We calculate the formation energy of 9 crystals of space group R3m with PBEsol in the unnamed plane-wave code, one candidate at a time, until one comes within 0.030 eV/atom of -0.537 eV/atom. The table below lists the volume per atom of each candidate, taken from earlier calculations.

| candidate | volume per atom (Å³) |
|---|---|
| SiSn2Pb | 32.31 |
| Si3Ge4Pb | 23.48 |
| MnFeSeS | 14.38 |
| Si2Sn3 | 28.43 |
| Ga2In5Sb7 | 32.90 |
| TaMoCN | 10.63 |
| V2GaC | 11.57 |
| Au2PCl | 21.61 |
| AlGa3InAs5 | 23.78 |

Earlier results for crystals of space group R3m show that those with a larger volume per atom mostly have a higher formation energy. This guides which candidate to try next.

First up is SiSn2Pb. The calculation gives a formation energy of 0.226 eV/atom. We need to come down, so we try TaMoCN, whose volume per atom of 10.63 Å³ is smaller. The calculation gives -0.549 eV/atom. That meets the target: TaMoCN gives -0.549 eV/atom. The search took two runs.